## Setting the volume per atom of HfNbC2 (P4/mmm) through the choice of biaxial strain in the (100) plane

Task: find the biaxial strain in the (100) plane at which HfNbC2 (P4/mmm) has a volume per atom of 12.00 Å³ ± 0.03 Å³, using r2SCAN in VASP. No setting other than -1.6, -0.8, 0, +0.8 and +1.6 % can be run.

The run at 0 % comes first and returns 11.79 Å³. The value so far is too low. Since stretching a crystal usually gives it more volume, the next setting is +1.6 %, which gives 12.08 Å³.

The linear estimate from the last two runs is about +1.16 %, so the next run is at +0.8 %, the closest available setting: 11.94 Å³. Result: no suitable setting. The target 12.00 Å³ falls between the results of the adjacent settings +0.8 % and +1.6 %, both outside the tolerance. Best is +0.8 %, with 11.94 Å³, and a linear estimate gives about +1.14 %.